The aim is the share of Cl replaced by Br at which the volume per atom of Cs2TeCl6 (Fm-3m) comes to 33.841 Å³, within 0.300 Å³. The runs use PBEsol in CP2K 2026.2. The accessible settings are limited to 0, 16.7, 50, 83.3 and 100 %.

A first calculation at 0 % returns 32.099 Å³. An extreme setting was tried first and returned a value below the target. The search continues on the one side left, with 16.7 %, which gives 32.916 Å³. A straight line through the two latest results meets the target near 36 %, so the next run uses 50 % and gives 34.377 Å³. The settings 16.7 % and 50 % are neighbours, and the target of 33.841 Å³ falls between their results. Neither is within tolerance. The best available is 50 %, with 34.377 Å³. Interpolation between the two suggests about 38 %.

The complete list of runs, in the sequence they were carried out, is given here.

```
share replaced (%),volume per atom (Å³)
0,32.099
16.7,32.916
50,34.377
```